Picking a crystal with a set defect formation energy from point defects in crystals that contain silicon

The question is which of 10 point defects in crystals that contain silicon has a defect formation energy of 4.20 eV, within 0.20 eV. The defect formation energy is calculated with LDA in SIESTA, one candidate at a time. The table below lists the outward shift of the neighbours of each candidate, as known from earlier calculations.

| candidate | crystal structure | defect | mean outward shift of neighbours (Å) |
|---|---|---|---|
| Si7Sn | P-43m | Si vacancy (next to 4 Si), cell of 31 atoms | -0.29 |
| SiC | P3m1 | Si vacancy (site 5 of 5), cell of 39 atoms | 0.24 |
| SiO2 | P4_2/mnm | O vacancy, cell of 23 atoms | -0.06 |
| SiSn3O8 | Cmmm | O vacancy (next to 3 Sn), cell of 23 atoms | -0.12 |
| Si3N4 | I-43d | Si vacancy, cell of 27 atoms | 0.10 |
| Si3SnO8 | Cmmm | Si vacancy (site 1 of 2), cell of 23 atoms | 0.13 |
| SiGe5N8 | R-3m | N vacancy (next to 4 Ge), cell of 27 atoms | -0.03 |
| HfPtSi | half-Heusler | Si vacancy, cell of 23 atoms | 0.07 |
| Zn4SiGeO8 | I-4 | O vacancy (next to 1 Si), cell of 27 atoms | -0.14 |
| SiGeO4 | Cmmm | Si-on-Ge antisite, −2.25% biaxial strain in the (001) plane, cell of 24 atoms | -0.07 |

For point defects in crystals that contain silicon, earlier results suggest that a larger outward shift of the neighbours usually comes with a higher defect formation energy, so the choice follows that trend.

1. A first run on the O vacancy in SiO2 yields 7.15 eV.
2. To bring the value down, the O vacancy in SiSn3O8 is next, as its outward shift of the neighbours is smaller (-0.12 Å). The result is 4.39 eV.

It falls within the tolerance, so the crystal has been found.